Among 10 films with (11-20) faces, we look for one whose net spin moment per atom comes to 1.57 μB within 0.06 μB, calculating the net spin moment per atom with PBE in VASP for one candidate after another. For each of the candidates, the mean nearest-neighbour distance has been determined in previous calculations. The values are as follows.

| candidate | crystal structure | film | mean nearest-neighbour distance (Å) |
|---|---|---|---|
| Ti5Se2S3(11-20) | – | 8 Å, Se at the surface | 2.46 |
| CoAg(11-20) | WC type | 9.5 Å | 2.49 |
| CoPd(11-20) | R-3m | 6.7 Å | 2.50 |
| FePd(11-20) | R-3m | 8.2 Å | 2.56 |
| MgFeB4(11-20) | P6/mmm | 9.0 Å | 1.91 |
| MnCuSe2(11-20) | R-3m | 5.6 Å | 2.51 |
| KGdSeO(11-20) | R3m | 5.8 Å | 2.47 |
| DyGa2(11-20) | P6/mmm | 4.3 Å | 2.74 |
| CoNiCu(11-20) | P3m1 | 6.3 Å | 2.40 |
| Ta2VN3(11-20) | – | 9 Å, V at the surface | 2.12 |

Previous calculations on films with (11-20) faces indicate that the net spin moment per atom is mostly larger where the mean nearest-neighbour distance is larger. This relation, limited to films with (11-20) faces, is used to choose the next candidate.

A first calculation, for CoNiCu(11-20), gives 0.81 μB. To raise the result, a crystal with a larger mean nearest-neighbour distance is chosen, namely DyGa2(11-20) at 2.74 Å, and it yields 1.53 μB. This meets the target 1.57 μB within the tolerance, and the search among the crystals concludes after two runs.